Which of 9 crystals of four elements has an elastic constant C12 of 126 GPa, within 6 GPa? The elastic constant C12 is calculated with SevenNet-l3i5 in SevenNet 0.13.0, one candidate at a time. Earlier calculations give the following volume per atom for the candidates.

| candidate | structure | volume per atom (Å³) |
|---|---|---|
| ZrHfAl4C5 | R3m | 12.1 |
| AlCuIrRu | P4mm | 13.5 |
| MgZnCdS3 | P3m1 | 23.1 |
| Sc2AlGaO6 | P-6m2 | 11.0 |
| ZrHfCN | P4/mmm | 12.4 |
| AlNiCuIr | R3m | 12.6 |
| Cr6CoRuN2 | P4/mmm | 10.7 |
| BaSc2Si2O8 | P-3 | 17.1 |
| Ga2InAs2P | P3m1 | 24.6 |

Among crystals of four elements, a larger volume per atom has mostly gone with a lower elastic constant C12 in earlier results, and the choice follows this.

The search starts with MgZnCdS3, which gives 43 GPa. Too low, so next is AlCuIrRu, with its smaller volume per atom (13.5 Å³). It comes out at 167 GPa. A linear estimate gives a volume per atom of about 16.7 Å³. The closest remaining candidate is BaSc2Si2O8, at 17.1 Å³, with 48 GPa. Outcome: no match. The results and the search rule set a window for volume per atom from 13.5 Å³ to 17.1 Å³. No untried candidate lies in the window. The closest result was 167 GPa, for AlCuIrRu.